### Tuning the mean nearest-neighbour distance of GaN (wurtzite) by strain along [0001] under uniaxial stress

At what strain along [0001] under uniaxial stress does GaN (wurtzite) have a mean nearest-neighbour distance of 1.945 Å, within 0.001 Å? PBEsol runs in VASP are used to find out. Runs are possible only at -3.6, -2.4, -1.2 and 0 %.

At -1.2 %, the first result is 1.942 Å. So far the result is too low, and stretching a crystal usually moves its atoms apart. That points to 0 %, which gives 1.945 Å. That is within the tolerance of the target, so the search ends.